**Finding the biaxial strain in the (0001) plane that gives CdHgSeS (R3m) a desired volume per atom**

For CdHgSeS (R3m), we searched for the biaxial strain in the (0001) plane that brings the volume per atom to 26.37 Å³, allowing a deviation of 0.07 Å³, using PBEsol as implemented in GPAW. Runs are available at -4.5, -3, -1.5 and 0 % and at no other settings.

Beginning at 0 %, we find 26.78 Å³.

The value so far is too high. Since stretching a crystal usually gives it more volume, the next run moved to −1.5 %, which gave 26.34 Å³.

This meets the target of 26.37 Å³ within the tolerance, which concludes the search.

For exactly 26.37 Å³, interpolating between the runs gives a setting of about −1.40 %.